**Search over biaxial strain in the (0001) plane for a target mean nearest-neighbour distance in ZrSiC2 (P6_3mc)**

This search aimed to find the biaxial strain in the (0001) plane that brings the mean nearest-neighbour distance of ZrSiC2 (P6_3mc) to 1.9665 Å, within 0.0010 Å. All runs used PET-OMAD-S+D3(BJ) in UPET 0.3.1. Runs were only possible at -2.4, -1.2, 0, +1.2 and +2.4 %.

The search began at 0 %. The result was 1.9600 Å. Because stretching a crystal usually moves its atoms apart and the last result was too low, the next setting followed directly: +2.4 %. Its run gave 1.9729 Å. Drawing a straight line through the last two results put the target near +1.2 %. The closest setting we could use was +1.2 %. It gave 1.9660 Å. With 1.9660 Å at +1.2 %, the 1.9665 Å target was reached in three runs.

The following table lists the runs in the order in which they were done.

```json
[
  {"strain (%)": 0, "mean nearest-neighbour distance (Å)": 1.9600},
  {"strain (%)": 2.4, "mean nearest-neighbour distance (Å)": 1.9729},
  {"strain (%)": 1.2, "mean nearest-neighbour distance (Å)": 1.9660}
]
```